**Picking out one of the crystals of space group Fd-3m by its elastic constant C44**

This search asks which of 10 crystals of space group Fd-3m reaches an elastic constant C44 of 325.11 GPa, within 4.00 GPa. We use PBE in the unnamed plane-wave code and calculate one candidate at a time. Earlier calculations already give the volume per atom of each candidate, as listed in the following table.

```
candidate,volume per atom (Å³)
MnSe2,21.62
TaAgO3,14.59
Co,11.51
Ti2C,13.42
MnO2,11.16
Hf3N4,13.41
MnS2,18.49
SnS2,24.47
Si3N4,8.44
MnTe2,27.12
```

Among crystals of space group Fd-3m, earlier results show that the elastic constant C44 is mostly lower when the volume per atom is larger. This guided which candidate we tried. We start with MnO2. Its elastic constant C44 is 85.93 GPa. This is too low, so we next take a crystal with a smaller volume per atom: Si3N4, whose volume per atom is 8.44 Å³. It gives 325.54 GPa. So this is the crystal that was sought, and the search ends at this point.